Picking one of the crystals of space group P-3m1 by its minimum direct gap

The aim is to find, among 15 crystals of space group P-3m1, one with a minimum direct gap of 3.69 eV, to within 0.10 eV. Candidates are calculated one after another with PBE, using VASP 6.6.1. For each candidate, the formation energy is already available from earlier work. The table lists them.

| candidate | formation energy (eV/atom) |
|---|---|
| Cs4NbBiCl12 | −1.6161 |
| Li3Ta2NbO9 | −2.5540 |
| ScInF6 | −3.1073 |
| Mg2PbSe3 | −0.9817 |
| Ge2PbTe3 | −0.1671 |
| Y2SO2 | −3.2214 |
| Zr2HfO6 | −3.4187 |
| Mg2SnSe3 | −0.9330 |
| GaInCu2O4 | −1.1855 |
| LaScF6 | −3.9222 |
| CsAu3O2 | −0.4546 |
| Mg2GeSe3 | −0.8742 |
| Mg3ZrSn2O9 | −1.9221 |
| Rb4AuIrC4 | 0.0962 |
| CsLi3O2 | −1.4270 |

In previous results for crystals of space group P-3m1, the minimum direct gap is mostly smaller when the formation energy is higher. That trend guides which candidate to try.

The first candidate is Y2SO2, with a minimum direct gap of 3.35 eV.

The value falls short, so the next choice is Zr2HfO6, with a lower formation energy of −3.4187 eV/atom. It comes out at 3.69 eV.

Since this lies within the tolerance, the search ends with this crystal.